The task is set for CsI (rock salt). At which biaxial strain in the (001) plane does its density come to 3.96 g/cm³, within 0.02 g/cm³? Calculations with PBE+D3(BJ) in CP2K are used to answer this. Calculations can be carried out at -3, -1.5, 0, +1.5 and +3 %, and at no other settings.

First, 0 % is tried. It gives 3.75 g/cm³. The present value is too low. The side to search is set by a known relation: stretching a crystal usually lowers its density. Accordingly −1.5 % is used. It yields 3.86 g/cm³. The target is placed at about −2.9 % by a straight line through the last two runs. The run at −3 %, the nearest setting, gives 3.97 g/cm³. The result is close enough to 3.96 g/cm³, and the search is complete.